# Finding a crystal with a given elastic constant C33 among crystals of space group R3m that contain selenium

The task is to find, among 10 crystals of space group R3m that contain selenium, a crystal whose elastic constant C33 is 30 GPa within 2 GPa. We use PET-MAD-S 1.6 in UPET and calculate one candidate after the other.

Earlier calculations give the mean nearest-neighbour distance of each candidate, listed in the table below.

| candidate | mean nearest-neighbour distance (Å) |
|---|---|
| MgGeSeS | 2.660 |
| Mg3Cd4Te6Se | 2.775 |
| Cu5SeS4 | 2.241 |
| Cd5Te2SeS2 | 2.628 |
| Cd3HgTe3Se | 2.776 |
| Zn5Te3Se2 | 2.539 |
| Mg5Te3Se2 | 2.675 |
| Mg2Cd4HgSe7 | 2.622 |
| Pb4TeSe3 | 3.005 |
| Zr4SeS7 | 2.583 |

Earlier results tell us something useful here: among crystals of space group R3m that contain selenium, the elastic constant C33 is mostly lower when the mean nearest-neighbour distance is larger. The choice of candidates follows this trend.

Our first run is for Mg3Cd4Te6Se, which gives 62 GPa.

We need a lower result, which points to a larger mean nearest-neighbour distance. Pb4TeSe3, with 3.005 Å, gives 31 GPa.

This is within the tolerance, so this crystal is the one we were looking for.